**Matching a target density of Si3Sn (R3m) through adjustment of the strain along [0001] under uniaxial stress**

The aim is to determine the strain along [0001] under uniaxial stress at which the density of Si3Sn (R3m) reaches 3.481 g/cm³ to within 0.007 g/cm³. The question is addressed through calculations with RPBE in SIESTA 5.4.2. Runs were possible at -3, -1.5, 0, +1.5 and +3 % only, and the discussion below is confined to these settings.

A first run is made at 0 %, yielding 3.411 g/cm³. At -1.5 %, the calculation gives 3.445 g/cm³. This setting was selected because the preceding value was too low and because stretching a crystal usually lowers its density.

Linear estimation from the two latest runs suggests a setting of about -3.1 %. The nearest available choice, -3 %, is calculated next and yields 3.478 g/cm³. This lies within the tolerance, and the search therefore ends after three runs.